The task: among 9 films that contain arsenic, find a crystal with an electron affinity of 4.18 eV, within 0.03 eV. GPAW with r2SCAN calculates one candidate after another. We use crystal structures that PBEsol relaxed beforehand. For each candidate, the band gap is already known from earlier calculations:

\begin{tabular}{lrrr}
\hline
candidate & crystal structure & film & band gap (eV) \\
\hline
Ga4InAs2P3(010) & Cm & 4.0 Å & 2.0 \\
GaInAsN(11-20) & P3m1 & 7.5 Å & 0.9 \\
AlGa2As3(11-20) & – & 8 Å, As at the surface & 1.4 \\
AlAs(110) & – & 14 Å, As at the surface & 1.2 \\
Ga5SbAs4(010) & Imm2 & 10.2 Å & 0.6 \\
AlGaAsN(11-20) & P3m1 & 3.6 Å & 2.6 \\
Al5InAs6(010) & Cm & 12.2 Å & 1.3 \\
Al2Ga3AsP4(010) & Cm & 7.8 Å & 1.5 \\
Li3As(111) & Cu3Au type & 4.5 Å & 0.2 \\
\hline
\end{tabular}

The choice follows a trend from earlier results for films that contain arsenic: those with a larger band gap mostly have a smaller electron affinity. The search starts with AlGaAsN(11-20), whose electron affinity comes out as 3.10 eV. Too low, so we pick a crystal with a smaller band gap, namely GaInAsN(11-20) at 0.9 eV. It yields 4.41 eV. A straight line through the last two results puts the target at a band gap of about 1.2 eV. Among the crystals left, AlAs(110) comes nearest with 1.2 eV, and it gives 4.48 eV. With AlAs(110), the result departs from the target despite the rule of thumb, so the band gap alone does not settle it. A larger band gap should bring the value down, so we try Al2Ga3AsP4(010) (1.5 eV) and find 4.20 eV. With this result, the search has found the crystal it needs.